# Searching crystals of space group P-4m2 for a target band gap

Which of 15 crystals of space group P-4m2 has a band gap of 1.4 eV, to within 0.1 eV? We calculate the band gap one candidate at a time with PBE in FLEUR MaX-R8.1. We took the structures as relaxed with r2SCAN and did not relax them again.

The known mean atomic mass of each candidate is given in the following table.

```json
[
  {"candidate": "CdPbSe2", "mean atomic mass (u)": 119.39},
  {"candidate": "ScNbO4", "mean atomic mass (u)": 33.64},
  {"candidate": "GeSn2C", "mean atomic mass (u)": 80.52},
  {"candidate": "In2AsN", "mean atomic mass (u)": 79.64},
  {"candidate": "GaAlSb2", "mean atomic mass (u)": 85.06},
  {"candidate": "YNbO4", "mean atomic mass (u)": 40.97},
  {"candidate": "Si3Sn", "mean atomic mass (u)": 50.74},
  {"candidate": "YTaGa3Ag3", "mean atomic mass (u)": 100.33},
  {"candidate": "LaNbO4", "mean atomic mass (u)": 49.30},
  {"candidate": "ZrTiO4", "mean atomic mass (u)": 33.85},
  {"candidate": "Li4Ag2BiSb", "mean atomic mass (u)": 71.78},
  {"candidate": "NbAlO4", "mean atomic mass (u)": 30.65},
  {"candidate": "HfMoC2", "mean atomic mass (u)": 74.62},
  {"candidate": "In2PN", "mean atomic mass (u)": 68.66},
  {"candidate": "SiGe3", "mean atomic mass (u)": 61.49}
]
```

In earlier results for crystals of space group P-4m2, a higher mean atomic mass usually came with a smaller band gap. The search makes use of this.

The search begins with In2AsN. Its calculated band gap is 0.0 eV. We need a higher value, so we choose YNbO4 with its lower mean atomic mass of 40.97 u. It gives 1.7 eV. A linear estimate from the last two results places the target near a mean atomic mass of 47.79 u. The closest remaining candidate is LaNbO4, with 49.30 u. It gives 1.4 eV. This crystal meets the target of 1.4 eV, so the search stops after three runs.